## Tuning the electron affinity of Cd4SeS3 (Cm) through the thickness of a film with (010) faces

The aim is to find the thickness of a film with (010) faces that brings the electron affinity of Cd4SeS3 (Cm) to 4.76 eV within 0.03 eV. We calculate this with LDA in VASP. The structures come from a prior relaxation with PBE. We compute this quantity only at 4.2, 6.4, 8.5 and 10.6 Å.

A first calculation at 6.4 Å gives 4.47 eV.

The value falls short of the target. Since one run does not reveal the direction, we calculate a second point at 10.6 Å and obtain 4.74 eV. The result meets the tolerance, and no further runs are needed.